The task is to find the biaxial strain in the (001) plane that gives TaWCN (Pmm2) a density of 15.56 g/cm³, to within 0.04 g/cm³. The runs use MACE-MPA-0 in MACE. Calculations are available only at the following settings: -2, -1, 0, +1 and +2 %.

At 0 %, the result is 15.35 g/cm³.

The value so far is too low. Since stretching a crystal usually lowers its density, the next run moves to -1 %, which gives 15.55 g/cm³.

Here the result meets the tolerance, and the search ends.